Here the aim is to adjust the isotropic strain until the pressure of YN (rock salt) comes within 0.70 GPa of −8.64 GPa. Each run is a calculation with r2SCAN in the unnamed code. Only the settings -0.84, -0.54, +0.86 and +2.04 % are available for the calculations.

Our starting point is +0.86 %, which gives −4.13 GPa.

Our result is too high, and we use what is known to decide the next step. As compressing the lattice raises the pressure, the appropriate setting is +2.04 %. With it we obtain −9.05 GPa. This lies within the tolerance, and we stop the search at this point.